For Si2GeC (P-4m2), we search for the strain along [110] under uniaxial stress that gives a Fermi velocity of 5.10 ×10⁵ m/s, with a tolerance of 0.02 ×10⁵ m/s. The calculations use PBE in the unnamed plane-wave code. The available settings are -2.4, -1.6, -0.8 and 0 %. Nothing in between can be computed.

The first setting is 0 %, which gives 4.86 ×10⁵ m/s.
The first run used the setting at one end of the range, and its result was too low. That leaves only the settings on one side, so the next run uses -0.8 %, which gives 4.96 ×10⁵ m/s.
From the last two runs, a linear estimate puts the target at roughly -1.92 %. We run at -1.6 %, as close as we can get, and obtain 5.05 ×10⁵ m/s.
The linear estimate from the last two runs is about -2.04 %. At -2.4 %, the nearest available setting, we get 5.13 ×10⁵ m/s.
The search ends without a match. The results for -2.4 % and -1.6 %, which sit next to each other, bracket the target of 5.10 ×10⁵ m/s, yet both miss it by more than the tolerance. -2.4 % is closer, at 5.13 ×10⁵ m/s, and a linear estimate puts the target at about -2.10 %.